Here we ask which of 13 crystals that contain sulfur comes within 10.0 cm⁻¹ of a maximum zone-centre phonon frequency without LO shift of 504.5 cm⁻¹. Calculations with MACE-MPA-0 in MACE 0.3.16 are run for one candidate after another.

The table below gives the mean nearest-neighbour distance for each candidate, taken from earlier calculations.

```
candidate          mean nearest-neighbour distance (Å)
Li2YScS4 (C2/m)                                   2.63
Hg3SeS2 (Cm)                                      2.62
Y2SbTe2S (P-3m1)                                  2.97
MgSnPbS3 (P3m1)                                   2.81
BeCd5Se3S3 (P3m1)                                 2.50
KVCu3S4 (P-43m)                                   2.33
Mg6TeSe3S2 (P3m1)                                 2.56
FeSeS (Pmn2_1)                                    2.27
CaPdS2O (Cmcm)                                    2.15
Sc2AlInS6 (R3)                                    2.47
SnPb2SeS2 (P3m1)                                  2.98
LuTiSO6 (P312)                                    1.82
HgPbS2 (P-4m2)                                    2.69
```

When choosing among crystals that contain sulfur, it helps that a larger mean nearest-neighbour distance has mostly gone with a lower maximum zone-centre phonon frequency without LO shift in earlier results for such crystals. We let this guide the search.

1. The first candidate is KVCu3S4, and its maximum zone-centre phonon frequency without LO shift comes out at 440.3 cm⁻¹.
2. The value lies below the target, so we turn to CaPdS2O, whose mean nearest-neighbour distance of 2.15 Å is smaller. It comes out at 498.6 cm⁻¹.

This crystal matches the target of 504.5 cm⁻¹, so the search ends after two runs.